The aim is to find, among 15 crystals of two elements, one whose density equals 4.11 g/cm³ within 0.30 g/cm³. Candidates are calculated one at a time with CHGNet 0.3.0, using the chgnet package. The table below gives the known mean atomic mass for every candidate.

| candidate | structure | mean atomic mass (u) |
|---|---|---|
| AgRu | R-3m | 104.5 |
| HgO | zinc blende | 108.3 |
| TiS2 | rutile | 37.3 |
| NiCu | C2/m | 61.1 |
| Mn2S3 | R-3c | 41.2 |
| SiSn | wurtzite | 73.4 |
| NiCu | R-3m | 61.1 |
| Rh3Te4 | C2/m | 117.0 |
| VW | Cmmm | 117.4 |
| VN | WC type | 32.5 |
| TmZn | CsCl type | 117.2 |
| NiCu | P-6m2 | 61.1 |
| SiGe7 | Pmm2 | 67.1 |
| Co2Si | P6_3/mmc | 48.7 |
| AlN | rock salt | 20.5 |

Among crystals of two elements, a higher mean atomic mass mostly goes with a higher density, according to earlier results. The search uses this trend. The first candidate is NiCu (P-6m2), with a calculated density of 9.03 g/cm³. This is above the target, so a crystal with a lower mean atomic mass is next: AlN, with 20.5 u. It gives 4.05 g/cm³. This crystal meets the target, and no further candidates are examined.